# A target bulk modulus among crystals of space group Amm2

Which of 14 crystals of space group Amm2 has a bulk modulus of 76.1 GPa, within 5.0 GPa? Candidates are calculated one at a time with PBE in VASP 6.6.1.

Volumes per atom for each candidate, from earlier calculations:

```json
[
  {"candidate": "Mg3ZnTeS3", "volume per atom (Å³)": 24.74},
  {"candidate": "AlB3SbP3", "volume per atom (Å³)": 15.25},
  {"candidate": "Li2TaNbO6", "volume per atom (Å³)": 14.37},
  {"candidate": "Pd5PtSi3", "volume per atom (Å³)": 14.53},
  {"candidate": "Al4SbAs3", "volume per atom (Å³)": 25.16},
  {"candidate": "Al12SbAsP10", "volume per atom (Å³)": 21.73},
  {"candidate": "Mg2Zn2TeS3", "volume per atom (Å³)": 23.96},
  {"candidate": "ScNbGe2O6", "volume per atom (Å³)": 14.03},
  {"candidate": "Al3GaSb3P", "volume per atom (Å³)": 27.56},
  {"candidate": "Al4As3P", "volume per atom (Å³)": 22.84},
  {"candidate": "AlGa3Bi2P2", "volume per atom (Å³)": 26.54},
  {"candidate": "Ag4SeS", "volume per atom (Å³)": 23.66},
  {"candidate": "Ta2WCN2", "volume per atom (Å³)": 11.51},
  {"candidate": "NiPdGe", "volume per atom (Å³)": 13.92}
]
```

Within crystals of space group Amm2, earlier results mostly pair a larger volume per atom with a lower bulk modulus. The selection follows this.

For Ag4SeS, the first candidate, the calculated bulk modulus is 24.5 GPa. Since this falls short, a candidate with a smaller volume per atom is chosen: Al12SbAsP10 (21.73 Å³), which returns 77.6 GPa. Close enough to 76.1 GPa. This crystal is the one, found after two runs.